Here 12 films with (11-20) faces are screened for a surface energy of 0.387 J/m², within 0.060 J/m². The surface energy of each candidate is computed separately with MACE-MPA-0 in MACE. Earlier calculations give the mean nearest-neighbour distance of every candidate. These values are collected in the table below.

```
candidate,crystal structure,film,mean nearest-neighbour distance (Å)
AlInSbAs(11-20),P3m1,6.5 Å,2.55
ZnSnN2(11-20),R3m,5.1 Å,1.99
VCoNiSi3(11-20),R3m,7.6 Å,2.30
Be3CdTe2S2(11-20),R3m,7.8 Å,2.26
Mg2SeS(11-20),R-3m,9.4 Å,2.57
Zn3Ag(11-20),P-6m2,7.2 Å,2.62
TaFeN2(11-20),P-6m2,8.8 Å,1.99
ScInN2(11-20),R-3m,8.2 Å,2.20
Sb(11-20),R-3m,4.4 Å,2.91
ScGaN2(11-20),R-3m,6.2 Å,2.00
Al2Ga2PN3(11-20),P3m1,8.3 Å,1.94
Na4HgP2(11-20),R-3m,12.4 Å,2.66
```

Among films with (11-20) faces, a larger mean nearest-neighbour distance mostly goes with a lower surface energy, as earlier results show. The search uses this to choose the next candidate. Beginning with ScInN2(11-20), the calculated surface energy is 1.767 J/m². Since the result is too high, Sb(11-20) is chosen next for its larger mean nearest-neighbour distance of 2.91 Å. It yields 0.259 J/m². Since the result is too low, Na4HgP2(11-20) is chosen next for its smaller mean nearest-neighbour distance of 2.66 Å. It yields 0.426 J/m². The target was 0.387 J/m², and this result lies within the tolerance. This crystal is therefore the one that was sought.